**Searching crystals that contain selenium for a given minimum direct gap**

The question: which of 12 crystals that contain selenium has a minimum direct gap of 1.132 eV, within 0.050 eV? We calculate the minimum direct gap with LDA in GPAW 26.7.0, one candidate at a time. The geometries come from an earlier relaxation with PBEsol. Here are the candidates with their known mean atomic mass:

| candidate | structure | mean atomic mass (u) |
|---|---|---|
| MgCd5SeS5 | P3m1 | 68.80 |
| Pb4Te2SeS | C2/m | 149.38 |
| Be3CdSeS3 | P3m1 | 39.32 |
| Mg3Te2Se | P-3m1 | 67.85 |
| CsSe3Cl | R3m | 81.05 |
| ZnSnSeS | R3m | 73.78 |
| Zn5Te4Se | I-4 | 91.63 |
| MgZnSe2 | R3m | 61.91 |
| BeSe | zinc blende | 43.99 |
| Zn3Se2S | Cmc2_1 | 64.36 |
| Zn6SeS5 | P3m1 | 52.63 |
| Cd5PbTeSe5 | Cm | 107.64 |

The choice is guided by earlier results for crystals that contain selenium, in which those with a higher mean atomic mass mostly have a smaller minimum direct gap.

1. First up is Pb4Te2SeS, with a minimum direct gap of 0.375 eV.
2. Too low, so we move to a lower mean atomic mass and try Cd5PbTeSe5 (107.64 u), which gives 1.125 eV.

So this is the crystal we wanted, and the search ends here.